### Target volume per atom of GaCuO2 (P6_3/mmc): determination of the biaxial strain in the (0001) plane

Target: a volume per atom of 11.557 Å³ for GaCuO2 (P6_3/mmc), within 0.030 Å³, set by biaxial strain in the (0001) plane. Runs use PBE in the unnamed plane-wave code. Settings other than -1, 0, +1 and +2 % are not available.

First run: -1 %, with 11.194 Å³. The value so far is too low. Since stretching a crystal usually gives it more volume, the next setting is 0 %, which gives 11.374 Å³. A straight line through the last two runs reaches the target at about +1.0 %. The nearest available setting, +1 %, gives 11.554 Å³. The target 11.557 Å³ is met within the tolerance, which ends the search after three runs.

The runs are given below in the sequence in which they were performed.

```
strain (%),volume per atom (Å³)
-1,11.194
0,11.374
1,11.554
```